Identification of a crystal of prescribed volume per atom among crystals that contain lithium

Which of 11 crystals that contain lithium has a volume per atom of 33.5 Å³, within 0.9 Å³? The volume per atom is calculated with PET-MAD-S 1.6 in UPET, one candidate at a time. Each candidate is listed with its mean atomic mass, which is known beforehand.

| candidate | structure | mean atomic mass (u) |
|---|---|---|
| Li2PbO3 | C2/c | 45 |
| Li2TaVO6 | R3 | 34 |
| Ca2Li2SbAs | Pmm2 | 48 |
| Cs3RbLi2In2Cl12 | R3m | 58 |
| BaLi2Si | Pmmn | 45 |
| LiBeSb | P6_3/mmc | 46 |
| Li2SbPO6 | R-3 | 26 |
| Li2HgPbTe4 | I-42m | 117 |
| LiI | wurtzite | 67 |
| LiCuBrCl | P3m1 | 46 |
| Li4AsF | R-3m | 20 |

Earlier results for crystals that contain lithium show that a higher mean atomic mass mostly goes with a larger volume per atom. This is used to guide the choice of candidates.

For Li2PbO3, the first candidate, a volume per atom of 10.7 Å³ is calculated. Too low a value calls for a higher mean atomic mass, and LiI, with 67 u, is calculated next, yielding 32.6 Å³. The crystal looked for is thus identified, its result matching the target of 33.5 Å³.